## Exercise: choosing from crystals of 5 elements by band gap

The exercise asked which of 13 crystals of 5 elements had a band gap of 2.9 eV, within 0.1 eV. The band gap was calculated with LDA in Quantum ESPRESSO, one candidate at a time.

From earlier calculations, the formation energy was available for all candidates, as shown here.

| candidate | formation energy (eV/atom) |
|---|---|
| K2SnBiAsS6 (P3) | -0.7171 |
| NbCr2Al2MoC2 (P3m1) | -0.2765 |
| Na6Cr2BrClO8 (P4mm) | -2.0804 |
| HfTiSiGeO8 (I-4m2) | -3.0795 |
| Ba2LiLaTi4O12 (I4/mmm) | -3.4398 |
| Ba2SrCaTi4O12 (I4/mmm) | -3.5267 |
| BaSrCuBrO2 (R-3m) | -2.3020 |
| MgCd2Hg2Te3S2 (Cm) | -0.4592 |
| NaZrNbPbO6 (F-43m) | -2.7822 |
| AlGaAs4P3N3 (P3m1) | 0.1288 |
| Cs2TiI4BrCl (Cm) | -1.6563 |
| ZrSi2GeN4O2 (P1) | -1.6982 |
| Sc2AlGaIn2N6 (C2) | -1.0224 |

Among crystals of 5 elements, earlier results showed that the band gap was mostly smaller where the formation energy was higher. The search followed this trend.

For the first candidate, AlGaAs4P3N3, the calculation gave 0.0 eV.

Since the value was below the target, the search moved to a lower formation energy with NaZrNbPbO6, at -2.7822 eV/atom, which gave 2.5 eV.

A straight line through the last two results put the target at a formation energy of about -3.2480 eV/atom. Of the remaining candidates, HfTiSiGeO8 came nearest, at -3.0795 eV/atom, and gave 2.9 eV.

The value was close enough to 2.9 eV, and the search stopped with this crystal.